The aim is to find, among 11 crystals of space group Cmcm, one with a band gap of 6.093 eV (tolerance 0.200 eV). Each candidate is calculated in turn with SCAN in VASP. The geometries come from an earlier PBEsol relaxation.

Known values of the mean atomic mass for the candidates:

| candidate | mean atomic mass (u) |
|---|---|
| MgHf2O5 | 58 |
| AgAuTe | 144 |
| InI | 121 |
| AlFeCo2 | 50 |
| CsAgCl2 | 78 |
| CsKCl2 | 61 |
| Ag2S | 83 |
| CsNaCl2 | 57 |
| MgAl2O4 | 20 |
| HfPt | 187 |
| ZrCu | 77 |

Earlier results show that, for crystals of space group Cmcm, the band gap is mostly smaller when the mean atomic mass is higher. This guides which candidate comes next. We start with HfPt, which gives 0.000 eV. Below the target, hence ZrCu next, whose mean atomic mass of 77 u is lower. Result: 0.000 eV. Too low. Next is MgAl2O4, with the lower mean atomic mass of 20 u, giving 6.020 eV. This lies close enough to the target of 6.093 eV, which makes this crystal the answer.